A search of crystals that contain carbon for a specified elastic constant C11

We sought, among 12 crystals that contain carbon, a crystal with an elastic constant C11 of 186 GPa to within 10 GPa. Candidates were calculated one after another with PET-OMat-S using UPET 0.3.1.

The formation energy of each candidate, known from earlier calculations, is listed in the following table.

| candidate | structure | formation energy (eV/atom) |
|---|---|---|
| Hf6TaC4N3 | R3m | −1.254 |
| ZrSi2SnC2 | P3m1 | 0.276 |
| HfVMoC2 | R3m | −0.474 |
| Si4GeC5 | I-4 | −0.139 |
| Si3Sn2C5 | P3m1 | 0.318 |
| ZrHfInC | P-6m2 | −0.744 |
| Ga2GeC | P6_3/mmc | 0.540 |
| TiNb3CN3 | P4/mmm | −0.996 |
| NbSi3Ge3C | R3m | 0.327 |
| Fe4C | Pm-3m | 0.099 |
| TaNbCN | P-6 | −0.697 |
| AlW3C2 | P6_3/mmc | 0.072 |

The choice of candidates was guided by earlier results for crystals that contain carbon, in which a higher formation energy mostly goes with a lower elastic constant C11.

1. The first candidate, HfVMoC2, gives an elastic constant C11 of 403 GPa.
2. With the value above the target, the search moved to NbSi3Ge3C, a crystal with a higher formation energy (0.327 eV/atom), which gives 88 GPa.
3. Fitting a straight line to the last two points, the target corresponds to a formation energy near 0.078 eV/atom. AlW3C2, at 0.072 eV/atom, is the nearest candidate left and yields 356 GPa.
4. A straight line through the two most recent results meets the target at a formation energy near 0.234 eV/atom. The nearest remaining candidate, ZrSi2SnC2 with 0.276 eV/atom, gives 185 GPa.

With the tolerance met, this crystal is identified as the one sought.